# Tuning the band gap of Zn3BeTe4 (P-43m) through the biaxial strain in the (111) plane

The task is to find the biaxial strain in the (111) plane at which Zn3BeTe4 (P-43m) has a band gap of 1.56 eV. A deviation of 0.01 eV is allowed. Each run uses LDA in FLEUR. The atomic positions and cells had already been relaxed with r2SCAN. The runs are limited to -0.75, 0, +0.75 and +1.5 %.

A first run at +1.5 % gives 1.33 eV. The first run was made at an extreme setting. Its result was too low. That leaves only the settings on one side. The next choice is +0.75 %, which gives 1.43 eV. Draw a straight line through the last two results. It meets the target near −0.23 %. The closest setting we can use is 0 %, which gives 1.53 eV. The last change helped, but not enough. We go on to −0.75 %, which gives 1.56 eV. The tolerance is met. The search took four runs in total.